# A search among crystals of space group P6_422 for a prescribed density

The question addressed here is which of 11 crystals of space group P6_422 has a density of 4.28 g/cm³, within 0.20 g/cm³. The density is calculated with PBEsol in VASP 6.6.1, one candidate at a time.

The mean atomic mass of each candidate is already known and is listed below.

```json
[
  {"candidate": "VSn2", "mean atomic mass (u)": 96},
  {"candidate": "AlPO4", "mean atomic mass (u)": 20},
  {"candidate": "CdTe", "mean atomic mass (u)": 120},
  {"candidate": "VSi2", "mean atomic mass (u)": 36},
  {"candidate": "VGa2", "mean atomic mass (u)": 63},
  {"candidate": "SiO2", "mean atomic mass (u)": 20},
  {"candidate": "TaAl2", "mean atomic mass (u)": 78},
  {"candidate": "HgTe", "mean atomic mass (u)": 164},
  {"candidate": "NbSi2", "mean atomic mass (u)": 50},
  {"candidate": "VGe2", "mean atomic mass (u)": 65},
  {"candidate": "FePO4", "mean atomic mass (u)": 25}
]
```

The choice is guided by earlier results for crystals of space group P6_422, in which those with a higher mean atomic mass mostly also have a higher density. The first crystal calculated is VGa2, with the result 7.22 g/cm³. With the value too high, AlPO4 is chosen next for its lower mean atomic mass of 20 u. Its result is 2.35 g/cm³. A straight line through the last two results puts the target at a mean atomic mass of about 37 u. Of the remaining candidates, VSi2 comes nearest (36 u), and it gives 4.76 g/cm³. A straight line through the last two results puts the target at a mean atomic mass of about 33 u. Of those left, FePO4 comes nearest (25 u), and it gives 2.60 g/cm³. After four runs, no crystal satisfying the criterion has been found. The results obtained and the rule that directed the search indicate a mean atomic mass in the range from 25 u to 36 u for the wanted crystal. No candidate that has not yet been tried lies in this range. The nearest value recorded is 4.76 g/cm³, for VSi2.